### Mean nearest-neighbour distance of TaNbN2 (Imm2) as a function of biaxial strain in the (100) plane, and where it meets the target

The question here is at which biaxial strain in the (100) plane the mean nearest-neighbour distance of TaNbN2 (Imm2) reaches 2.183 Å, within 0.003 Å. I answered it with PW91 calculations in SIESTA. I should say that runs are possible at -3, -2, -1 and 0 % and at nothing in between.

Starting at 0 %, the result was 2.237 Å.

Up to now the value is too high. It is known that stretching a crystal usually moves its atoms apart. Following that, the search moves on to -2 %, where the result is 2.201 Å.

The linear estimate from the two latest runs is about -3.0 %. At -3 %, the nearest setting available, the result was 2.185 Å.

This result is close enough to 2.183 Å, so no further runs are needed. The search took three runs in total.